The task for CoNiTe2 (P-3m1) is to find the pressure that brings its mean nearest-neighbour distance to 2.559 Å, within 0.006 Å, using PBE calculations in VASP 6.6.1. Available settings for the runs: 0, 5, 10 and 20 GPa, and no others.

A first run is made at 5 GPa and gives 2.590 Å. Because pressure usually brings the atoms closer together, a value that is too high means stepping toward 20 GPa. Result: 2.513 Å. The target should fall at about 11.0 GPa, going by a straight line through the last two runs. 10 GPa is the nearest available choice and gives 2.560 Å. Close enough to 2.559 Å. Done after three runs.